The volume per atom of TlBr (CsCl type) should come to 29.77 Å³, within 0.05 Å³. The biaxial strain in the plane normal to [111] that achieves this is sought with PBEsol in the unnamed code. The available settings are -2.5, -2.08, -0.83, -0.42, 0, +0.83, +1.25, +1.67, +2.08 and +2.5 %, and nothing in between can be run.

The first run, at 0 %, gives 29.99 Å³. Current value: too high. It is known that stretching a crystal usually gives it more volume. Accordingly, −0.42 % comes next and gives 29.87 Å³. By a linear estimate, the target lies near −0.77 %. The next run uses the nearest setting, −0.83 %, and returns 29.75 Å³. That is within the tolerance of the target, so the search ends.